Using PBEsol in VASP 6.6.1, I searched for the share of Hg replaced by Cd that gives HgTe (zinc blende) a volume per atom of 34.61 Å³, within 0.02 Å³. The available settings are 0, 25, 50, 75 and 100 %, and I have no runs between them.

The run at 50 % comes first and gives 34.43 Å³.
As the value is too low and one run leaves the direction open, my second run is at 100 %, with 34.21 Å³.
Drawing a straight line through the last two results, I expect the target at about 9 %. At 0 %, the nearest setting, I get 34.61 Å³.
This is within the tolerance, so I stopped after three runs.

The following table gives every run from the steps above, listed in the order I ran them.

| share replaced (%) | volume per atom (Å³) |
|---|---|
| 50 | 34.43 |
| 100 | 34.21 |
| 0 | 34.61 |